# Mean nearest-neighbour distance of Al2HgTe4 (I-4) as a function of pressure

This search varies the pressure for Al2HgTe4 (I-4). The target is a mean nearest-neighbour distance of 2.663 Å, give or take 0.002 Å. The calculations use PBEsol in VASP. The runs are limited to 0, 1, 2 and 4 GPa.

First run: at 4 GPa, the value is 2.615 Å. So far the result is too low. Since pressure usually brings the atoms closer together, the next run uses 1 GPa. The result is 2.649 Å. Drawing a straight line through the last two results gives about -0.2 GPa. The nearest setting we can use is 0 GPa. There the value is 2.663 Å. This is within the tolerance of the target, 2.663 Å. The search ends here, after three runs.

The table below lists all runs in the order they were made.

\begin{tabular}{lr}
\hline
pressure (GPa) & mean nearest-neighbour distance (Å) \\
\hline
4 & 2.615 \\
1 & 2.649 \\
0 & 2.663 \\
\hline
\end{tabular}